Calculations with PET-OMAD-S in UPET 0.3.1 are used to find the strain along [0001] under uniaxial stress at which CdSnP2 (R3m) has a density of 4.776 g/cm³, within 0.004 g/cm³. Runs are available only at the following settings: -1.5, -0.75, 0, +0.75 and +1.5 %.

The first run, at 0 %, gives 4.821 g/cm³. It is known that stretching a crystal usually lowers its density. As the value so far is too high, +0.75 % is the appropriate next setting. It yields 4.798 g/cm³.

A straight line through the last two runs reaches the target at about +1.47 %. The nearest available setting is +1.5 %, which gives 4.778 g/cm³. With this result inside the tolerance, the workflow finishes after three runs.